## Which of the crystals of space group Immm meets a target formation energy

To find a formation energy of -1.06 eV/atom, within 0.10 eV/atom, among 14 crystals of space group Immm, we evaluate the candidates one at a time with PBE in Quantum ESPRESSO.

Previous calculations fix the mean nearest-neighbour distance of every candidate. The table below gathers these results.

```
candidate   mean nearest-neighbour distance (Å)
Ti2CrN3                                  2.0788
HfTa3O8                                  2.0372
AlIn5As6                                 2.8667
Mg2ZnO3                                  2.1245
HfTi2CN2                                 2.1787
Ta2SiGe                                  2.6008
Hf3Ru2N5                                 2.1789
MoB4                                     1.8641
MnFeCo2                                  2.4498
ZrTiGe2S8                                2.3933
In6Ni4CuAu                               2.6419
WSn3O8                                   2.0338
Sc2AlN3                                  2.1414
Hf2GeO6                                  2.1408
```

Among crystals of space group Immm, a larger mean nearest-neighbour distance mostly goes with a higher formation energy, as earlier results show. The search uses this to pick candidates.

The search starts with Mg2ZnO3, whose formation energy comes out at -2.22 eV/atom. Too low, so we pick a crystal with a larger mean nearest-neighbour distance. The choice is MnFeCo2, at 2.4498 Å, which gives 0.05 eV/atom. A straight line through the last two results puts the target at a mean nearest-neighbour distance of about 2.2907 Å. Of the candidates left, ZrTiGe2S8 comes nearest with 2.3933 Å, and it gives -0.65 eV/atom. The value lies above the target, and HfTi2CN2, with a smaller mean nearest-neighbour distance of 2.1787 Å, comes next. The calculation yields -1.47 eV/atom. The linear estimate from the two latest results points to a mean nearest-neighbour distance near 2.2860 Å. The closest remaining candidate is Hf3Ru2N5, at 2.1789 Å, which yields -0.90 eV/atom. No untried candidate has a mean nearest-neighbour distance between 2.1787 Å and 2.1789 Å, the range in which the results so far and the guiding rule place the wanted crystal. The search therefore ends here, after five runs. It comes closest to the target of -1.06 eV/atom with Hf3Ru2N5, at -0.90 eV/atom.